Calculations with r2SCAN in VASP are used to find which of 10 crystals that contain yttrium has an effective electron mass of 0.550 mₑ, within 0.030 mₑ. They are made for one candidate at a time. The following table gives, for each candidate, the band gap obtained in earlier calculations.

```
candidate         band gap (eV)
YScGaN3 (P3m1)            1.198
YScIn2N4 (Pmm2)           1.854
YAlGa2N4 (C2/m)           1.962
Y2AlInN4 (P3m1)           1.487
YSc2InN4 (P2/m)           1.210
YSc2GaN4 (Cmmm)           0.903
Y3Sc2BN6 (P2/m)           0.709
YScB2O6 (R-3)             5.168
La2LuY3O9 (P3m1)          4.562
Y5GaN6 (P-6m2)            1.375
```

The choice is guided by what earlier results show for crystals that contain yttrium: a larger band gap usually comes with a larger effective electron mass.

The search starts with Y2AlInN4. Its effective electron mass is 0.191 mₑ. Too low. Following the rule of thumb, we choose YAlGa2N4, whose band gap of 1.962 eV is larger, and find 0.380 mₑ. The value falls short, so we pick La2LuY3O9, whose band gap is larger at 4.562 eV. It yields 1.078 mₑ. At this point the search ends without a match. The results so far, together with the rule that guided the search, indicate that the crystal we want should have a band gap between 1.962 eV and 4.562 eV. None of the untried candidates falls in that range. The closest result came from YAlGa2N4, at 0.380 mₑ.